The question is which biaxial strain in the (001) plane brings the volume per atom of Ta2Se8I (I422) to 28.611 Å³, within 0.090 Å³. Runs with PBE in GPAW are used to find it. The search is restricted to -1.6, -0.8, 0, +0.8 and +1.6 %, since runs are possible at these settings alone.

The search begins at +1.6 %, which gives 29.002 Å³.

The value obtained so far was too high. It is known that stretching a crystal usually gives it more volume. The next run therefore used +0.8 %, on the side this points to. It gave 28.560 Å³. The result meets the target of 28.611 Å³ within the tolerance. No further run is needed, and the search ends after two runs.